This example asks at which pressure the maximum zone-centre phonon frequency without LO shift of TlPbI3 (cubic perovskite) equals 109.1 cm⁻¹, to within 4.0 cm⁻¹. We answer it by calculations in GPAW with PBE. Calculations are available only at the following settings: 0, 2, 4 and 6 GPa.

A first run at 6 GPa yields 153.3 cm⁻¹.

Since the first run already sat at one end of the range of settings and its value was too high, the remaining candidates all lie on one side of it. Of these, 2 GPa comes next, and it gives 108.9 cm⁻¹.

This is within the tolerance of the target, so the search ends here.

For exactly 109.1 cm⁻¹, interpolation between the runs gives about 2.02 GPa.